Tuning the volume per atom of GaAlAs2 (P-4m2) by biaxial strain in the (001) plane

We searched for the biaxial strain in the (001) plane that brings the volume per atom of GaAlAs2 (P-4m2) to 21.874 Å³ within 0.060 Å³, calculating each setting with r2SCAN+D3(BJ) in GPAW 26.7.0. Calculations are available only at -4.5, -3, -1.5 and 0 %, so the answer is limited to these settings.

Starting at 0 %, we obtain 22.612 Å³.

The value so far is too high, and since stretching a crystal usually gives it more volume, the next run moved to -3 %, which gave 21.866 Å³.

The target, 21.874 Å³, is thus reached within the tolerance after two runs, and the search ends.